Which value of the strain along [0001] under uniaxial stress gives CdS (wurtzite) the required volume per atom

We want the strain along [0001] under uniaxial stress that brings the volume per atom of CdS (wurtzite) to 24.926 Å³, with a tolerance of 0.010 Å³. To find it, we run calculations with PET-OMAD-S in UPET 0.3.1 at several settings. For this exercise, a calculation can be done at 0, +1, +2 and +3 %, but not in between or beyond these values.

We start at 0 %. The result is 24.756 Å³.

The value so far is too low. Since stretching a crystal usually gives it more volume, the next setting should be +2 %. It gives 24.925 Å³.

The result falls within the tolerance, so the search is finished after two runs.